The task is to find which of 11 crystals that contain aluminium has a minimum direct gap of 0.39 eV, within 0.06 eV. We shall calculate the minimum direct gap with r2SCAN in VASP, taking one candidate after another. Before we begin, it helps to look at the volume per atom of each candidate, known from earlier calculations.

| candidate | volume per atom (Å³) |
|---|---|
| AlAuS2 (P-3m1) | 17.548 |
| Al2Ga3As5 (Imm2) | 22.802 |
| ScAlIn2N4 (I-4) | 13.868 |
| SrHfAl2O6 (I-42m) | 10.079 |
| Al5GaAs2P4 (Cm) | 21.220 |
| AlIn4SbAs4 (Cm) | 28.576 |
| Al4Sb3P (R3m) | 27.144 |
| AlGaIn2AsP3 (Cm) | 23.514 |
| Y3Al4N7 (C2/m) | 11.411 |
| Al5SbAs5P (Cm) | 23.592 |
| NaAlO2 (Fd-3m) | 15.616 |

A helpful pattern from earlier results on crystals that contain aluminium is that a larger volume per atom usually comes with a smaller minimum direct gap. We follow it when choosing. Our first calculation is for Al4Sb3P, and it gives 0.67 eV. Too high. Following the rule of thumb, we move to a larger volume per atom and try AlIn4SbAs4 (28.576 Å³), which gives 0.38 eV. The result is near enough to 0.39 eV, and this crystal is the one we wanted.